r2SCAN calculations with VASP locate the share of Se replaced by S giving Ti5Se4 (I4/m) a lattice parameter c of 3.3629 Å (tolerance 0.0070 Å). The accessible settings are restricted to 0, 25, 50, 75 and 100 %.

A first calculation at 25 % yields 3.4613 Å. Since the result is too high and a single run fixes no direction, 75 % is tried next and gives 3.3952 Å. A linear estimate from the last two runs points to about 99 %. We run the nearest setting, 100 %, and obtain 3.3643 Å. This meets the target of 3.3629 Å within tolerance, ending the search after three runs.